# Adjustment of strain along [100] under uniaxial stress to reach a target volume per atom in CoAs2 (Pnnm)

The aim is to determine at which strain along [100] under uniaxial stress the volume per atom of CoAs2 (Pnnm) reaches 15.072 Å³, within 0.004 Å³. This is addressed with calculations at the PET-OMAD-S level in UPET. Calculations are available only at -1, 0, +1 and +2 %.

At 0 %, the starting point, the calculation gives 15.095 Å³. Because stretching a crystal usually gives it more volume, a value that is too high points to -1 % as the next setting. This run gives 15.070 Å³.

This is within the tolerance of the target, and the search ends here. If interpolated between the runs, a value of exactly 15.072 Å³ is obtained at approximately -0.92 %.